Here we search 11 crystals of space group Amm2 for one with a density of 8.393 g/cm³, accepting a deviation of 0.400 g/cm³. The calculations, made one candidate at a time, use PBEsol in VASP. The table below gives the mean atomic mass of each candidate, which is known in advance.

| candidate | mean atomic mass (u) |
|---|---|
| RbNaTa2O6 | 57 |
| VNi2Pd3Si3 | 64 |
| NiIrSi | 93 |
| CoPt5Si2Ge | 129 |
| Al3GaSb2As2 | 68 |
| Ni2PtSi3Ge3 | 68 |
| Ni2PtRu3Si3 | 78 |
| PdPt3Si2 | 125 |
| Y2SiGe | 70 |
| MnWB2 | 65 |
| KSn2BiO6 | 58 |

For crystals of space group Amm2, earlier results suggest a simple rule: where the mean atomic mass is higher, the density is mostly higher as well. We let this rule guide the search.

1. Our starting candidate is MnWB2, whose density is found to be 11.630 g/cm³.
2. Because this is too high, the next run is for RbNaTa2O6, a crystal with a lower mean atomic mass (57 u). It yields 7.415 g/cm³.
3. Assuming a straight line through the two most recent points, the target should correspond to a mean atomic mass of about 59 u. We therefore calculate KSn2BiO6, whose mean atomic mass of 58 u is closest, and obtain 7.056 g/cm³.
4. Here the rule of thumb fails: the result for KSn2BiO6 is further from the target. The mean atomic mass is a useful guide, but not a complete one. Since the value is too low, the next candidate should have a higher mean atomic mass. We take VNi2Pd3Si3 (64 u) and find 8.152 g/cm³.

With this result we have found the crystal we were looking for, and no further candidates need to be examined.